Control of the minimum direct gap of Al4Sb2AsP (Cm) through the strain along [001] under uniaxial stress

I searched for the strain along [001] under uniaxial stress at which the calculated minimum direct gap of Al4Sb2AsP (Cm) equals 1.689 eV within 0.004 eV. All runs used HSE06 in VASP. I could run the calculations only at the following settings: -3, -1.5, 0, +1.5 and +3 %.

The starting point was 0 %, where the value came out as 1.681 eV. The value was too low. Since one run alone does not indicate the direction, a second run followed at -3 %, giving 1.706 eV. From a straight line through the previous two runs, I estimated about -1.0 %. The nearest setting available was -1.5 %, where the value came out as 1.690 eV. Since this value lies within the tolerance, no further runs were needed, and the search took three runs in total.